Which share of Ge replaced by Si brings HfRhGe (P-62m) to the wanted density

At which share of Ge replaced by Si does HfRhGe (P-62m) reach a density of 11.42 g/cm³, within 0.05 g/cm³? I worked this out with PET-MAD-S 1.6 calculations in UPET. The setup allows runs at 0, 33.3, 66.7 and 100 %, but not at any other setting.

Starting at 33.3 %, the calculation gave 11.69 g/cm³. Too high, but with only one run I couldn't tell which way to move. A second run at 100 % gave 11.03 g/cm³. Drawing a straight line through the last two results puts the target near 61 %, so I went to the closest setting, 66.7 %, and got 11.40 g/cm³. This lands close enough to the target of 11.42 g/cm³, and the search ended after three runs.